Picking one of the crystals of space group P4/mmm by its longitudinal speed of sound

The question was which of 13 crystals of space group P4/mmm had a longitudinal speed of sound of 5.3 km/s, within 0.2 km/s. We calculated the longitudinal speed of sound one candidate at a time, with MACE-MPA-0 in MACE.

Earlier calculations gave the mean nearest-neighbour distance of each candidate. The table lists them.

| candidate | mean nearest-neighbour distance (Å) |
|---|---|
| Pb2SeS | 3.063 |
| InNiCuAg | 2.702 |
| BaZrAl2O6 | 2.020 |
| VWGe4 | 2.676 |
| ZrTaPC | 2.436 |
| LiCdH2 | 2.136 |
| Ba2GeSnO6 | 2.159 |
| Hf2VNi | 2.802 |
| NbVC2 | 2.174 |
| TaCoRu2 | 2.699 |
| BaSrBiSb5 | 3.494 |
| BaTiAl2O6 | 2.001 |
| Co2NiIr | 2.535 |

Among crystals of space group P4/mmm, a larger mean nearest-neighbour distance had mostly gone with a lower longitudinal speed of sound in earlier results. We used this to choose. The first candidate was Ba2GeSnO6. Its longitudinal speed of sound came out as 6.1 km/s. The result was above the target. We chose ZrTaPC, whose mean nearest-neighbour distance was larger at 2.436 Å. It gave 5.8 km/s. We drew a straight line through the last two results. It reached the target at a mean nearest-neighbour distance of about 2.898 Å. The closest remaining candidate was Hf2VNi (2.802 Å). It gave 4.0 km/s. A straight line through the last two results put the target at a mean nearest-neighbour distance of about 2.538 Å. Of the crystals left, Co2NiIr came nearest, with 2.535 Å. It gave 5.6 km/s. A linear estimate placed the target at a mean nearest-neighbour distance of about 2.585 Å. Among the remaining crystals, VWGe4 was closest at 2.676 Å. It came out at 5.4 km/s. This crystal met the target of 5.3 km/s. The search ended.